Goal: find the biaxial strain in the (001) plane at which HfNb3O8 (Immm) has a volume per atom of 11.83 Å³, within 0.02 Å³. We use r2SCAN calculations in VASP. Values are available at -2.4, -1.6, -0.8 and 0 %. Other settings have no entries.

First run: at -1.6 %, 11.67 Å³. So far the result is too low. We know that stretching a crystal usually gives it more volume. This points to 0 %, which gives 11.98 Å³. A linear estimate from the last two runs gives about -0.77 %. We run at the nearest setting, -0.8 %, and get 11.83 Å³. This is close enough to 11.83 Å³. The search is complete.